Which of the 15 crystals that contain beryllium has a volume per atom of 23.27 Å³, give or take 0.80 Å³? I checked one candidate at a time with PBE calculations in VASP 6.6.1. Each candidate's mean atomic mass was known in advance:

```
candidate           mean atomic mass (u)
Be3I (I4/mmm)                       38.5
Be4Ga2C (P4mm)                      26.8
Be3GaSb3 (P6/mmm)                   66.0
Be3TeSe2 (P-4m2)                    52.1
Be3CdSe4 (I4mm)                     56.9
BeGaN (P4/nmm)                      30.9
PrBe3Si (P6_3/mmc)                  39.2
BeBi (CsCl type)                   109.0
Be3OsC2 (Cmmm)                      40.2
Be3Te (R3m)                         38.7
Zn2BeTe3 (P4/mmm)                   87.1
Be2WN3 (Cmmm)                       40.6
BeS (Cmmm)                          20.5
ZnBe2SO3 (P4mm)                     23.4
BeSb (P4mm)                         65.4
```

Among crystals that contain beryllium, a higher mean atomic mass has mostly gone with a larger volume per atom in earlier results. That steered which candidate I picked next.

Starting with Be3OsC2, I got a volume per atom of 8.12 Å³. The value was below the target. Going to a higher mean atomic mass meant Zn2BeTe3, at 87.1 u, which gave 29.76 Å³. The last two results, joined by a straight line, point to a mean atomic mass of about 73.0 u. Among those left, Be3GaSb3 is closest with 66.0 u. Its result was 38.96 Å³. For Be3GaSb3 the result went the opposite way from what the mean atomic mass suggested, so the mean atomic mass is not the only factor. Since the result was too high, I moved to a crystal with a lower mean atomic mass, Be2WN3 (40.6 u), and got 8.65 Å³. Going by a straight line through the last two results, a mean atomic mass of about 52.9 u should hit the target. That made Be3TeSe2, with 52.1 u, the next choice, and it gave 19.12 Å³. A straight line through the last two results puts the target at a mean atomic mass of about 56.7 u. Of the candidates left, Be3CdSe4 comes nearest (56.9 u), and it gave 23.22 Å³. This one fits, and the search ended after six runs.